## Which of the crystals of space group Pm that contain arsenic has the wanted density

Which of 10 crystals of space group Pm that contain arsenic has a density of 5.205 g/cm³, within 0.060 g/cm³? The density is calculated with PET-MAD-S 1.6 in UPET, one candidate at a time.

The mean atomic mass of each candidate is already known and is listed in the table below.

```
candidate      mean atomic mass (u)
Al5InAs6                       58.3
Al2In2Sb2AsP                   79.1
AlGaIn2SbAs3                   84.1
AlGaIn2As2P2                   67.3
AlGa5As3PN2                    54.9
Si5SnAs8                       61.3
In8Sb3As5                     103.7
AlGa2InBi2As2                 106.1
AlGa7Sb2As5P                   72.8
AlGaIn2Sb2As2                  90.0
```

For crystals of space group Pm that contain arsenic, previous results suggest a simple guide: where the mean atomic mass is higher, the density is mostly higher as well. The candidates are picked with this in mind.

The first calculation, for Si5SnAs8, gives a density of 4.206 g/cm³.

Since the result lies below the target, we turn to a crystal with a higher mean atomic mass. This is AlGaIn2Sb2As2, at 90.0 u, and it gives 5.193 g/cm³.

With this result the search is complete, and this is the crystal that was looked for.